A search was made for the biaxial strain in the (11-20) plane at which the band gap of Al2AsP (R3m) equals 1.34 eV to within 0.01 eV, using PBE as implemented in CP2K. Only the settings 0, +0.5, +1 and +1.5 % can be examined, as the runs are restricted to these values.

At 0 %, the initial run yields 1.41 eV.

With the first run placed at one end of the range of settings and its result too high, the remaining candidates all lay on one side, and the following run, at +0.5 %, gave 1.37 eV.

The straight line connecting the two latest results crosses the target at about +0.88 %, and the nearest available choice, +1 %, gives 1.34 eV.

That result falls within the tolerance, which brought the search to an end.